Tuning Lu2Si2O7 (C2/m) to a target lattice parameter a by way of the pressure

Target: a lattice parameter a of 6.760 Å for Lu2Si2O7 (C2/m), within 0.005 Å, to be reached by adjusting the pressure. Runs use r2SCAN in the unnamed plane-wave code. The settings open to us are limited to 0, 4, 8, 12 and 16 GPa.

The first run, at 4 GPa, gives 6.725 Å.

Pressure usually shortens the lattice parameters. With the current value too low, that points to 0 GPa, which gives 6.758 Å.

Target reached within the tolerance after two runs, so no further runs are needed.